## Ba2ZrTiO6 (Fm-3m): setting the volume per atom by means of the strain along [110] under uniaxial stress

A search was made for the strain along [110] under uniaxial stress at which the volume per atom of Ba2ZrTiO6 (Fm-3m) equals 13.522 Å³ to within 0.005 Å³, using AM05 as implemented in SIESTA. Calculations are available only at -1.5, -1, -0.5 and 0 %, so the search is confined to these settings.

A first run at 0 % produces 13.590 Å³.

Because stretching a crystal usually gives it more volume, a result that is too high points to the side of the range where -0.5 % lies, and the run at that setting gave 13.555 Å³.

A linear estimate based on the two most recent runs places the target near -0.97 %, so the next calculation is made at -1 %, the closest available setting. It yields 13.520 Å³.

This is close enough to the target of 13.522 Å³, and the search ended after three runs.